**Finding the pressure at which AlH3 (R-3c) reaches a target volume per atom**

We determine at what pressure the volume per atom of AlH3 (R-3c) comes to 8.00 Å³ within a tolerance of 0.06 Å³. The calculations are carried out with PBE in VASP 6.6.1. Within the present set of calculations, the setting can take only the values 0, 1.5, 3 and 4.5 GPa, and values in between are not accessible.

Starting at 0 GPa, we obtain 8.55 Å³.

As the current result is too high and pressure lowers the volume per atom, the search continues on the side this indicates, with 1.5 GPa. That run gives 8.14 Å³.

Moving on in the same direction, as the last step did not go far enough, we calculate at 3 GPa and obtain 7.83 Å³.

No available setting meets the tolerance. The target of 8.00 Å³ lies between the results for the neighbouring settings 1.5 GPa and 3 GPa, but neither comes close enough. The closer of the two is 1.5 GPa, with 8.14 Å³, and a straight line between the two results reaches the target at about 2.2 GPa.